Here the pressure is varied until the calculated minimum direct gap of ZrGePb2N4 (Cm) lies within 0.020 eV of 2.029 eV. All runs use PBEsol in VASP. Calculations are limited to a fixed set of settings, namely 0, 5, 10, 15 and 20 GPa.

A first calculation at 0 GPa yields 2.270 eV. With the starting setting at the edge of what is available and its result above the target, the search can only proceed in one direction. It moves to 5 GPa, where the calculation returns 2.150 eV. The linear estimate from the last two runs is about 10.0 GPa. Taking the nearest available setting, 10 GPa, the calculation gives 2.036 eV. The result is within the tolerance, so the workflow accepts it and stops the search.